This search goes through 11 crystals that contain phosphorus looking for a minimum direct gap of 1.8 eV within 0.1 eV. The minimum direct gap of each candidate comes from a separate WC calculation in FLEUR. Before these calculations, the crystal structures had been relaxed with PBEsol. For every candidate the mean atomic mass is known in advance, as shown here.

```
candidate         mean atomic mass (u)
CdHgPBr (Pmm2)                  105.97
NaLi2P (Heusler)                 16.96
Al4As3P (P-4m2)                  45.46
Al6AsP5 (P3m1)                   32.64
Al2AsP (P-4m2)                   39.96
Al2InP3 (P3m1)                   43.62
GaAlP2 (P3m1)                    39.66
Al2GaP3 (Imm2)                   36.10
AlGa2AsP2 (P3m1)                 50.55
Ca2PCl (R-3m)                    36.65
KCdP (P4/nmm)                    60.83
```

Previous results for crystals that contain phosphorus show minimum direct gap mostly decreasing as mean atomic mass increases, so the candidates are chosen with that in mind.

First up is Al2AsP. The calculation gives a minimum direct gap of 1.3 eV.

Since we fell short, the next choice is NaLi2P, with a lower mean atomic mass of 16.96 u. Its result is 2.4 eV.

The last two results, joined by a straight line, point to a mean atomic mass near 29.51 u. Running Al6AsP5, whose mean atomic mass of 32.64 u is the nearest among those left, gives 2.1 eV.

We need to come down, so we try GaAlP2, whose mean atomic mass of 39.66 u is higher. The calculation gives 1.5 eV.

From the last two results, a linear estimate gives a mean atomic mass of about 36.15 u. Al2GaP3, at 36.10 u, is the closest remaining candidate, and the calculation gives 1.8 eV.

This is the crystal we were looking for, and the search ends here.